Finding the share of Sn replaced by Hf that gives SiGeSn2O8 (I-4) a chosen lattice parameter c

We look for the share of Sn replaced by Hf at which the lattice parameter c of SiGeSn2O8 (I-4) reaches 10.553 Å within 0.020 Å, and answer this with SevenNet-l3i5 calculations in SevenNet. The available settings are 0, 25, 50, 75 and 100 %, and no others.

Our first run uses 25 % and returns 10.852 Å. This lies above the target, and a single run does not show which way to go, so we make a second run at 50 %, which gives 10.805 Å.

The result approaches the target but does not reach it. A run further on, at 75 %, gives 10.660 Å. Drawing a straight line through the last two results, we expect the target at about 93 %. The nearest setting, 100 %, yields 10.549 Å. The result meets the target within the tolerance, and the search stops after four runs.